We seek the biaxial strain in the (001) plane that brings the band gap of CsRbCl2 (P4/mmm) to 5.420 eV, within 0.010 eV, using r2SCAN calculations in Quantum ESPRESSO 7.5. Before these calculations, the structures had been relaxed with PBE. Runs can be made only at -1, 0, +1 and +2 %.

Run 1 (+2 %): 5.310 eV. The starting setting was at one end of the range, and it fell short. Hence only settings on the opposite side are left, and 0 % is tried next, giving 5.534 eV.

The linear estimate is about +1.0 %, and the nearest setting available is +1 %. It gives 5.422 eV. This is within the tolerance, and the search ends.

The runs, in order of execution:

```
strain (%)	band gap (eV)
2	5.310
0	5.534
1	5.422
```